Among 9 crystals of space group Ccce we look for a crystal whose density is 7.2 g/cm³ to within 0.2 g/cm³. Each candidate is calculated separately with PET-OMat-S, using UPET.

The mean atomic mass of each candidate is already known and listed below.

\begin{tabular}{lr}
\hline
candidate & mean atomic mass (u) \\
\hline
Al4Pt & 60.6 \\
Al4Cu & 34.3 \\
Al4Co & 33.4 \\
Al4Pd & 42.9 \\
NiSn4 & 106.7 \\
In4Ni & 103.6 \\
Ga4Ag & 77.4 \\
PdSn4 & 116.3 \\
CuSn4 & 107.7 \\
\hline
\end{tabular}

Earlier results for crystals of space group Ccce show that those with a higher mean atomic mass mostly have a higher density. This guides the choice of candidates.

The calculation for Al4Pt, the first candidate, gives a density of 5.6 g/cm³. A candidate with a higher mean atomic mass should bring the value up. The next one is Ga4Ag, whose mean atomic mass is 77.4 u, and it gives 6.6 g/cm³. The result is below the target. The next candidate should have a higher mean atomic mass, and In4Ni (mean atomic mass 103.6 u) gives 7.4 g/cm³. Its result lies within the tolerance, so this is the crystal that was looked for.